Calculations with MACE-MPA-0 in MACE are carried out at several settings of biaxial strain in the (001) plane in order to determine where the density of SiSnC2 (P-4m2) reaches 5.20 g/cm³, within 0.01 g/cm³. Runs can be carried out at 0, +0.8, +1.6 and +2.4 % only.

The first run, at +0.8 %, gives 5.29 g/cm³. The present value is too high. As stretching a crystal usually lowers its density, the appropriate next setting is +2.4 %. The calculation at this setting gives 5.20 g/cm³. As this lies within the tolerance, the search terminates here.